# The maximum zone-centre phonon frequency without LO shift of SiS2 (P2_1/c) versus the pressure, and where it meets the target

Using r2SCAN+D3(BJ) in the unnamed code, I searched for the pressure at which SiS2 (P2_1/c) has a maximum zone-centre phonon frequency without LO shift of 626.22 cm⁻¹, within 1.00 cm⁻¹. As for the grid, it covers 0, 2, 4 and 8 GPa and nothing in between, since no other settings could be run.

At 0 GPa, the first calculation comes out at 606.14 cm⁻¹. With the first run at the end of the range already too low, the search could only move one way. Running 2 GPa gave 611.38 cm⁻¹. From a linear estimate through the last two runs, the target should be near 7.7 GPa. The closest available setting, 8 GPa, gives 626.87 cm⁻¹. That is within tolerance of the target, so the search stops here.